At what biaxial strain in the (0001) plane does the mean nearest-neighbour distance of Zn3Hg3SeS5 (P3m1) come to 2.421 Å within 0.002 Å? I determined this with PBEsol calculations in VASP. The available runs cover -2, -1, 0, +1 and +2 % and nothing in between.

At 0 % the result is 2.405 Å.

With the value too low, I used what is known from physics: stretching a crystal usually moves its atoms apart. That pointed me to +1 %, and the run gave 2.413 Å.

Drawing a straight line through the last two results puts the target at about +2.0 %. At +2 %, the nearest setting I can use, the result is 2.421 Å.

That is within the tolerance, so I ended the search here after three runs.